### Screening films that contain nitrogen for a target ionisation energy

Calculations with GPAW 26.7.0 at the HSE06@PBE level were carried out candidate by candidate to find which of 15 films that contain nitrogen has an ionisation energy of 5.357 eV within 0.200 eV. Prior to these calculations, all structures were relaxed with PBEsol.

The following table collects the band gaps of the candidates, which are known from earlier calculations.

| candidate | crystal structure | film | band gap (eV) |
|---|---|---|---|
| Sn3N4(0001) | P6_3/m | 3.4 Å | 2.24 |
| NaSnN(11-20) | P6_3mc | 6.6 Å | 1.37 |
| NaSi2N3(110) | Cmc2_1 | 4.8 Å | 3.92 |
| Ca2NCl(11-20) | R-3m | 5.4 Å | 1.51 |
| CsCNO(100) | Pnma | 3.9 Å | 5.71 |
| AlB3N4(11-20) | P3m1 | 5.4 Å | 3.75 |
| Mg2BeSi3N6(110) | – | 10 Å, Be at the surface | 4.19 |
| Li4PC2N3(110) | Amm2 | 6.0 Å | 3.75 |
| TaNO(010) | P2_1/c | 7.5 Å | 1.72 |
| AlGa2P2N(100) | Imm2 | 5.4 Å | 0.96 |
| AlGa4N5(100) | I-4 | 3.5 Å | 1.54 |
| Ca2HN(10-10) | P-3m1 | 12.0 Å | 1.47 |
| Y2AlGaN4(010) | Cm | 5.2 Å | 2.18 |
| SiGeN2O(001) | P2_1 | 19.2 Å | 4.27 |
| LiMgN(101) | P4_2/mmc | 8.6 Å | 2.15 |

In earlier results for films that contain nitrogen, crystals with a larger band gap mostly had a higher ionisation energy as well, which guides the selection here.

Calculated first, CsCNO(100) has an ionisation energy of 6.860 eV. With the result above the target, we turned to SiGeN2O(001), whose band gap of 4.27 eV is smaller, and found 7.469 eV. The value for SiGeN2O(001) departs further from the target, against the expected trend, so the band gap is evidently not the only factor. Being too high, this led us to a candidate with a smaller band gap, namely Sn3N4(0001) (2.24 eV), for which the calculation gives 6.917 eV. The value lies above the target, and the next candidate, AlGa2P2N(100), has a smaller band gap of 0.96 eV. It yields 5.490 eV. The search therefore ends with this crystal, which is the one that was sought.